### Finding the biaxial strain in the (0001) plane that gives TaN (WC type) the wanted density

This page tracks a search: what biaxial strain in the (0001) plane brings the density of TaN (WC type) to 15.917 g/cm³, to within 0.060 g/cm³? The calculations use SCAN in VASP. Only -4.5, -3, -1.5 and 0 % are available as settings for the runs.

We begin with 0 %, which gives 15.153 g/cm³. With the value too low, we turn to -3 %, because stretching a crystal usually lowers its density. This run gives 15.909 g/cm³. That is close enough to the target of 15.917 g/cm³, and the search ends.